Among 16 crystals that contain tellurium, the aim is to find one whose maximum zone-centre phonon frequency without LO shift equals 431 cm⁻¹ to within 10 cm⁻¹. Candidates are calculated one after another with SevenNet-0 in SevenNet. The following table reports the volume per atom of each candidate from earlier calculations.

```
candidate	structure	volume per atom (Å³)
VSn3TeS7	R3m	24.2
MgHg2Te2S	Imm2	32.3
Sn4Te2SeS	C2/m	29.4
ZnTe	wurtzite	29.6
YIn3Te4	I422	30.6
MgPdTe4	P2_1/c	27.1
P2TeSe	R-3m	21.4
K2TiTeO6	Amm2	12.9
Bi4AsTe4I	C2/m	35.8
Mg6TeSeS4	P3m1	25.4
InBiTeO2	I4mm	19.6
Cd2PbTe2Se	Cm	37.2
SnPb2Te2Se	Imm2	33.3
Nb4BTe2C	P-3m1	16.8
Sn4PbTe4Se	I4/mmm	32.4
SnPb3Te3Se	P4/mmm	33.5
```

Among crystals that contain tellurium, a larger volume per atom mostly goes with a smaller value of maximum zone-centre phonon frequency without LO shift, according to earlier results. The search makes use of this.

First, SnPb3Te3Se is calculated, giving a maximum zone-centre phonon frequency without LO shift of 112 cm⁻¹. To raise the value, the next candidate is InBiTeO2, with a smaller volume per atom of 19.6 Å³. Its result is 432 cm⁻¹. The crystal therefore meets the requirement, and no further candidate is examined.